Targeting a prescribed electron affinity of Al2InN3 (P3m1) via the thickness of a film with (11-20) faces

We determine the thickness of a film with (11-20) faces at which the electron affinity of Al2InN3 (P3m1) reaches 3.863 eV within 0.010 eV, using r2SCAN calculations in the unnamed plane-wave code. Calculations are available only at the following settings: 4.9, 6.5, 8.1 and 9.8 Å.

The search starts at 9.8 Å, giving 3.801 eV.

With the first result, obtained at the end of the range, lying below the target, the remaining candidates all lie on one side. 8.1 Å follows and yields 3.836 eV.

The target is not yet reached, though the direction is correct. At 6.5 Å the result is 3.860 eV.

This lies within the tolerance, and the search ends.

The complete run sequence, in order of execution, is given below.

| thickness (Å) | electron affinity (eV) |
|---|---|
| 9.8 | 3.801 |
| 8.1 | 3.836 |
| 6.5 | 3.860 |